Which shear strain between [1-100] and [0001] sets the minimum direct gap of GeBi4Te7 (P-3m1) to a given value

Target: minimum direct gap of GeBi4Te7 (P-3m1) equal to 0.239 eV within 0.005 eV, varying shear strain between [1-100] and [0001]. Method LDA, code GPAW 26.7.0. Structures were not relaxed at this level but taken from a rev-vdW-DF2 relaxation. There are no runs outside 0, +2.25, +4.5 and +6.75 %, so intermediate settings cannot be checked.

I began at 0 % and got 0.337 eV. Result of the first run is too high, and it was taken at the outermost setting. The search therefore continues on the only side left, with +2.25 %, giving 0.329 eV. Continuing in the same direction to +6.75 % gives 0.240 eV. That is close enough to 0.239 eV to be within the tolerance, so no further runs are needed.